# Band gap as the selection criterion among crystals of space group P4/mmm

The aim was to find which of 10 crystals of space group P4/mmm had a band gap of 1.177 eV, within 0.080 eV. The band gap was calculated for one candidate at a time with HSE06 in the unnamed plane-wave code. The table below records the formation energy of each candidate, taken from earlier calculations.

\begin{tabular}{lr}
\hline
candidate & formation energy (eV/atom) \\
\hline
CeSnO4 & -2.41 \\
AlInAu6 & -0.16 \\
Ba2NbGaO6 & -2.72 \\
AlInIr6 & -0.17 \\
Al2SbAs & -0.06 \\
SrSc2HfO6 & -2.96 \\
AlInPt6 & -0.68 \\
Ba2TiRuO6 & -2.53 \\
Pb2SeS & -0.58 \\
SrSc2TiO6 & -2.57 \\
\hline
\end{tabular}

Earlier results for crystals of space group P4/mmm showed that those with a higher formation energy mostly had a smaller band gap. This trend guided the choice of candidates.

The first calculation, for SrSc2HfO6, returned 2.969 eV. The result lay above the target. The next candidate, AlInPt6, had a higher formation energy (-0.68 eV/atom) and gave 0.000 eV. The result lay below the target. The next candidate, CeSnO4, had a lower formation energy (-2.41 eV/atom) and gave 2.070 eV. Across three runs, the closest result was 2.070 eV, obtained for CeSnO4. The search rule and these results indicated that the wanted crystal should have a formation energy between -2.41 eV/atom and -0.68 eV/atom. None of the untried candidates fell between these values, so the search ended without a match.